The search covers 10 crystals that contain tin. Target: a density of states near the Fermi level of 0.170 states/eV per atom, within 0.020 states/eV per atom. Each candidate is calculated in turn, with LDA in GPAW.

Each candidate has a volume per atom from earlier calculations. These are listed below.

| candidate | volume per atom (Å³) |
|---|---|
| Cu3Ag3Sn2 (Pm) | 15.50 |
| Pt3SnS4 (Pmmm) | 19.55 |
| Li2AgSn (Heusler) | 15.77 |
| Si2Ge2SnC (P3m1) | 17.48 |
| Mg2SnPCl3 (P4/mmm) | 21.86 |
| ScNi2Sn (Heusler) | 14.18 |
| Li2AgAuSn2 (P-6m2) | 18.40 |
| AlMo6Sn (Pm-3) | 15.25 |
| Zn3Sn (Cu3Au type) | 16.64 |
| SiGe2Sn (P3m1) | 24.25 |

For crystals that contain tin, volume per atom and density of states near the Fermi level tend to move in opposite directions. Earlier results show a larger volume per atom mostly paired with a lower density of states near the Fermi level. This steers the choice.

1. The opening candidate, Zn3Sn, yields 0.353 states/eV per atom.
2. The result exceeds the target. So the search moves to a larger volume per atom, picking Pt3SnS4 (19.55 Å³). The result is 0.180 states/eV per atom.

This crystal fits the requirement. No further candidates are needed.